Finding the right biaxial strain in the (001) plane for the in-plane stress of PrAlSn (I4_1md)

In this part we want to find the biaxial strain in the (001) plane at which the in-plane stress of PrAlSn (I4_1md) reaches 1.231 GPa, within 0.200 GPa. To answer this we ran calculations with PBE in VASP 6.6.1. Only the settings -3, -1.5, +1.5 and +3 % were possible for the runs.

At +3 %, the result is 1.999 GPa. Our current value is too high. From physics we expect that more stretching needs more tensile stress. Following that, we chose -1.5 %, and it gave -1.420 GPa. A linear estimate based on the last two runs gives about +2.0 %. We ran +1.5 %, as close to that as possible, and obtained 1.258 GPa. That lies within the tolerance of the target, so no more runs are needed.